## Candidates among crystals of four elements for a set mean nearest-neighbour distance

PBEsol calculations in Quantum ESPRESSO are run on 10 crystals of four elements, one at a time, until one shows a mean nearest-neighbour distance of 2.50 Å within 0.03 Å. The mean atomic mass of each candidate is known in advance and given below.

| candidate | structure | mean atomic mass (u) |
|---|---|---|
| K2IBrO6 | R3m | 38.1 |
| AlGaBiAs | P3m1 | 95.2 |
| Sr2RuBiO6 | Fm-3m | 58.1 |
| BaTiGaIr | F-43m | 111.8 |
| LiAgPbN2 | P-4m2 | 70.0 |
| LaYRu4Si4 | Cmmm | 74.4 |
| LiScNbS4 | P2/m | 39.0 |
| Co2PdPbO4 | P2/m | 61.9 |
| NaAgHgO2 | I4mm | 72.7 |
| KIn9CoNi | P-6m2 | 99.2 |

Among crystals of four elements, a higher mean atomic mass has mostly gone with a larger mean nearest-neighbour distance in earlier results, and the search uses this.

1. The search starts with NaAgHgO2, which yields 2.14 Å.
2. This is too low, so the next candidate has a higher mean atomic mass: KIn9CoNi, at 99.2 u. It gives 2.77 Å.
3. The last two results, joined by a straight line, point to a mean atomic mass of roughly 87.8 u. Among those left, AlGaBiAs is closest at 95.2 u, and its result is 2.55 Å.
4. Since the value exceeds the target, we pick LaYRu4Si4, with a lower mean atomic mass of 74.4 u. Its result is 2.53 Å.

This crystal is the match, and the search concludes.